This part of the data set looks for a crystal among 13 films with (0001) faces whose work function is 4.77 eV, to within 0.04 eV. Candidates are calculated one after the other with PBE in Quantum ESPRESSO.

Values of the mean nearest-neighbour distance for all candidates, taken from earlier calculations, appear in the following table.

```
candidate       crystal structure                     film  mean nearest-neighbour distance (Å)
Al3Ni2(0001)                P-3m1                   19.7 Å                               2.4369
NbMo2(0001)             CdI2 type                    8.4 Å                               2.6118
TaCo3(0001)                  R-3m                    4.2 Å                               2.4398
LiMg2(0001)              P6_3/mmc                   22.7 Å                               3.0783
WSn2(0001)                 P6_222                    7.5 Å                               2.8274
Ru(0001)                      hcp                    4.3 Å                               2.5330
NbSi2(0001)                P6_422                    4.4 Å                               2.5874
Mg3Ni2O5(0001)                  –  11 Å, Ni at the surface                               2.0343
Zn3Cu(0001)              P6_3/mmc                    8.6 Å                               2.6606
ScHf3(0001)              P6_3/mmc                    5.0 Å                               2.9216
Sn3N4(0001)                P6_3/m                    5.2 Å                               2.0293
CuAu2(0001)                 P-3m1                    6.7 Å                               2.6758
Pb(0001)                      hcp                    8.8 Å                               3.5386
```

In earlier results for films with (0001) faces, a smaller work function mostly appears together with a larger mean nearest-neighbour distance, and the search used this relation to decide which candidates to calculate. For Al3Ni2(0001), the first crystal tried, the result is 4.24 eV. Being below the target, this calls for a smaller mean nearest-neighbour distance. The next candidate is therefore Sn3N4(0001), whose mean nearest-neighbour distance of 2.0293 Å leads to 5.68 eV. The result is too high. A crystal with a larger mean nearest-neighbour distance is chosen next, namely Mg3Ni2O5(0001), with 2.0343 Å, and the calculation gives 4.78 eV. With this the search ended, since this crystal meets the target of 4.77 eV, after three runs in total.